### Matching a wanted band gap across crystals that contain germanium

Sought among 10 crystals that contain germanium: a band gap of 3.7 eV, within 0.1 eV. Candidates are calculated one at a time with mBJ in VASP 6.6.1. Geometries come from a relaxation with PBEsol. Candidates and their known mean atomic mass:

| candidate | mean atomic mass (u) |
|---|---|
| Li4Hf2SiGeO10 (P-4m2) | 36 |
| Si14GeSn (P-42m) | 37 |
| Ti3GeN4O2 (P1) | 30 |
| ZrGe3O8 (C2/m) | 36 |
| GePbN2O (Cm) | 65 |
| Zn2GePbO6 (R3) | 51 |
| HfTiSiGeO8 (I-4m2) | 38 |
| Cu2GeSnO6 (R3) | 41 |
| Si2GeSnO8 (P-1) | 31 |
| CsGeI3 (R3m) | 117 |

For crystals that contain germanium, earlier results link a higher mean atomic mass mostly to a smaller band gap. The choice of candidates follows this.

First candidate: Cu2GeSnO6, 0.0 eV.

Below the target, so a lower mean atomic mass is tried next. Si2GeSnO8, at 31 u, gives 4.2 eV.

Above the target, so a higher mean atomic mass is tried next. HfTiSiGeO8, at 38 u, gives 3.6 eV.

This crystal is the one looked for, and the search ends here.